At which share of Co replaced by Cu does TaAlCo2 (P4/mmm) attain a lattice parameter a of 2.8142 Å (tolerance 0.0005 Å)? This is addressed with PET-OMat-S calculations performed in UPET. Calculations are available only at the following settings: 0, 6.25, 12.5 and 25 %.

An initial run at 25 % gives 2.8039 Å. An extreme setting was tried first. Its result was too low, which leaves only the settings on one side of it. Of these, 12.5 % is run next and gives 2.8072 Å. The step went the right way but fell short. A run further on, at 6.25 %, yields 2.8111 Å. A straight line through the last two runs reaches the target at about 1.3 %. The nearest available setting, 0 %, gives 2.8145 Å. This lies within the tolerance, and the search ends.